# Tuning the density of states near the Fermi level of LuMg (CsCl type) by varying the share of Lu replaced by Sc

The question was at which share of Lu replaced by Sc LuMg (CsCl type) would have a density of states near the Fermi level of 1.07 states/eV per atom, to within 0.01 states/eV per atom. Calculations with PBEsol in FLEUR were used to answer it. For this question, the available settings were 0, 33.3, 66.7 and 100 %, and each run used one of these values.

The first run, at 0 %, gave 0.97 states/eV per atom. With the first result too low at the outermost setting, only one direction was left to search. I then ran 66.7 %, and it gave 1.07 states/eV per atom. This result was close enough to the target of 1.07 states/eV per atom, and the search was stopped after two runs.